The strain along [001] under uniaxial stress is sought at which InBN2 (P-4m2) has a minimum direct gap of 0.869 eV, within 0.020 eV, using calculations with mBEEF in VASP 6.6.1. Runs could be performed at -1.5, 0, +1.5 and +3 % and at no other settings.

Starting at 0 %, the result is 1.140 eV. The value is too high, but one run cannot show the direction. A second run at -1.5 % gives 1.252 eV. Drawn through the last two runs, a straight line meets the target at about +3.6 %. The next run is at +3 %, the nearest setting, and gives 0.876 eV. The search thus ends after three runs, the target of 0.869 eV being met within the tolerance.